Using PET-OMAD-S in UPET, we search for the pressure at which KNaO (half-Heusler) has a volume per atom of 15.16 Å³, to within 0.20 Å³. Calculations are available only at 0, 5, 10, 15 and 20 GPa.

The first run, at 0 GPa, gives 18.00 Å³.

The value so far is too high. Since pressure lowers the volume per atom, the next run used 5 GPa, which gave 16.21 Å³.

The linear estimate from the last two runs places the target near 7.9 GPa. We run at 10 GPa, the closest available setting, and obtain 15.02 Å³.

The target of 15.16 Å³ is thus met within the tolerance, and the search stops here.